I search 9 crystals of space group I-4 for a minimum direct gap of 2.3 eV, within 0.1 eV. Each candidate gets its own HSE06 calculation in VASP. For the structures, I rely on relaxations done with PBEsol before the present calculations. The mean atomic mass is known for all candidates, as listed below.

| candidate | mean atomic mass (u) |
|---|---|
| Si5SnN8 | 26.5 |
| GaIn4Sb5 | 113.8 |
| MgGaInTe4 | 102.7 |
| CaGaInTe4 | 105.0 |
| AlInHgTe4 | 121.8 |
| Si4GeC5 | 24.5 |
| ZnSO4 | 26.9 |
| Al5AsP4 | 33.4 |
| BiAsO4 | 58.0 |

The choice follows a trend from earlier results for crystals of space group I-4: a higher mean atomic mass mostly comes with a smaller minimum direct gap.

First comes GaIn4Sb5. Its minimum direct gap is 0.5 eV.

That is too low, so I take a crystal with a lower mean atomic mass next: BiAsO4, whose mean atomic mass is 58.0 u. It gives 4.6 eV.

That is too high, so I take a crystal with a higher mean atomic mass next: CaGaInTe4, whose mean atomic mass is 105.0 u. It gives 1.4 eV.

A linear estimate places the target at a mean atomic mass near 91.8 u. Among the remaining crystals, MgGaInTe4 with 102.7 u is closest. It gives 2.0 eV.

The search stops here. Going by the results and the rule that guides the search, the crystal we want has a mean atomic mass from 58.0 u to 102.7 u. No remaining candidate falls there, and the nearest value I find is 2.0 eV, for MgGaInTe4.